# Tuning the mean nearest-neighbour distance of GaSe (R3m) through the biaxial strain in the (0001) plane

This section searches for the biaxial strain in the (0001) plane at which GaSe (R3m) has a mean nearest-neighbour distance of 2.458 Å, within 0.001 Å. The runs use r2SCAN+D3(BJ) in VASP 6.6.1. Results are available for -1.2, 0, +1.2 and +2.4 %, and nowhere in between.

Starting at -1.2 % gives a value of 2.436 Å.

So far the result is too low, and stretching a crystal usually moves its atoms apart. This points to 0 % as the next setting. It gives 2.443 Å.

A straight line through the last two runs reaches the target at about +2.6 %. The nearest available setting is +2.4 %, which gives 2.458 Å.

This is within the tolerance, so the search ends here.